We look for the biaxial strain in the (001) plane that brings the density of WMoSi3Ge (Cm) to 8.682 g/cm³ (tolerance 0.020 g/cm³), calculating with PET-MAD-S 1.6 in UPET. Calculations can be done at 0, +1, +2 and +3 % and at no other setting.

We start at +2 % and get 8.541 g/cm³. We are too low at the moment. Since stretching a crystal usually lowers its density, 0 % is the sensible next step. It comes out at 8.803 g/cm³. The last two runs, joined by a straight line, point to about +0.9 %. So the next run is at +1 %, the nearest setting available, and it gives 8.671 g/cm³. Good enough. The search is finished.

For reference, the full set of runs in the order they were done:

| strain (%) | density (g/cm³) |
|---|---|
| 2 | 8.541 |
| 0 | 8.803 |
| 1 | 8.671 |